For As2Te3 (C2/m) I look for the share of Te replaced by Bi at which the lattice parameter b comes to 4.135 Å, within 0.003 Å, using rVV10 calculations in the unnamed plane-wave code. The runs I have available cover 0, 5.56, 8.33 and 16.67 % and nothing in between.

My first calculation is at 16.67 %. It gives 4.205 Å. My first run used a setting at one end of the range, and the value came out too high. That leaves settings on one side only, so I try 8.33 % next, which gives 4.183 Å. Right direction, too small a step. Moving on to 5.56 %, I find 4.171 Å. The last step went the right way but not far enough, so I go on to 0 %. This gives 4.136 Å. The result lies within the tolerance of the target, so I am done after four runs.